Using rev-vdW-DF2 in VASP 6.6.1, we search for the biaxial strain in the (0001) plane at which the mean nearest-neighbour distance of GeBiSb3Te7 (P3m1) equals 3.033 Å, give or take 0.002 Å. Since calculations could be done at -1.5, -0.75, 0, +0.75 and +1.5 % only, the question must be answered among these values.

We begin at -0.75 % and obtain 3.036 Å. With the value too high, the relevant fact is that stretching a crystal usually moves its atoms apart. Accordingly the next run uses -1.5 %, giving 3.028 Å. So the search ends without a match. Between -1.5 % and -0.75 % the result passes through 3.033 Å, but neither setting lands within the tolerance. The nearer is -0.75 % (3.036 Å). Interpolating linearly, the target would be met at about -1.03 %.